Search among 15 crystals that contain chromium for a maximum zone-centre phonon frequency without LO shift of 499 cm⁻¹ (tolerance 20 cm⁻¹). Each candidate run separately, MACE-MPA-0 in MACE.

Known values of bulk modulus from previous calculations, per candidate:

| candidate | structure | bulk modulus (GPa) |
|---|---|---|
| NaCrS2 | R-3m | 65 |
| CrRuAs2 | Pmc2_1 | 109 |
| CrFeCo2N4 | Cm | 84 |
| CrAlNi6 | P4/mmm | 184 |
| CrMo2N3 | R-3 | 404 |
| VCr2AlSe6 | R3 | 52 |
| CrFeAs | P4/nmm | 144 |
| Hf3Nb2Cr3N8 | Pm | 225 |
| NbCrN2 | P4/mmm | 227 |
| NbCrN2 | R-3m | 276 |
| Ta4NbCr3C4 | Pm | 228 |
| TaNb2CrN4 | R-3m | 294 |
| CrPtSb2 | P-3m1 | 87 |
| LaCr2BO6 | R32 | 150 |
| CrNi2B3 | Amm2 | 237 |

The choice of candidates relies on earlier results for crystals that contain chromium, in which a higher bulk modulus has mostly come with a higher maximum zone-centre phonon frequency without LO shift.

The first candidate, CrAlNi6, gives 306 cm⁻¹.

To bring the result up, TaNb2CrN4 is calculated next, with a higher bulk modulus of 294 GPa. It gives 501 cm⁻¹.

This crystal fits. No further candidates checked.